For Te (P3_121), I searched for the strain along [1-100] under uniaxial stress that brings the volume per atom to 31.63 Å³ ± 0.03 Å³. All runs used LDA in the unnamed plane-wave code. Calculations can be carried out at -2, -1, 0, +1 and +2 % and at no other setting.

I began with a run at -1 %, which gave 31.21 Å³. So far the result is too low. It is known that stretching a crystal usually gives it more volume. On that basis I continued with +1 %, which gave 31.49 Å³. From a straight line through the last two runs I expected the target near +2.0 %. The run at +2 %, the nearest setting, gave 31.64 Å³. The result lies within the tolerance of the target, so no further runs are needed.